This section describes a search among 10 crystals that contain aluminium for a longitudinal speed of sound of 9.084 km/s (tolerance 0.200 km/s). Candidates were calculated sequentially with MACE-MPA-0 in MACE. The following table lists, for each candidate, the volume per atom established in earlier calculations.

| candidate | volume per atom (Å³) |
|---|---|
| Sc3AlN4 (C2/m) | 10.766 |
| Al4Ni2RhIr (Pmm2) | 12.897 |
| AlIn2AsP2 (I-4m2) | 25.319 |
| Al2In3P5 (Imm2) | 24.083 |
| BaSrAl8 (C2/m) | 22.928 |
| V2Zn3Al3 (C222) | 14.227 |
| LuAl3 (Cu3Au type) | 18.471 |
| AlGa5Sb3As3 (P3m1) | 26.626 |
| TiAlCN (R3m) | 9.550 |
| AlPd3 (Cu3Au type) | 15.046 |

Earlier results for crystals that contain aluminium show that those with a larger volume per atom mostly have a lower longitudinal speed of sound, and this trend was used to guide the choice of candidates.

For V2Zn3Al3, taken first, the result is 5.704 km/s. Being below the target, this result points to a smaller volume per atom. TiAlCN, with 9.550 Å³, was therefore calculated next and gives 9.223 km/s. The search thus ends with this crystal, whose value agrees with the target of 9.084 km/s within the tolerance.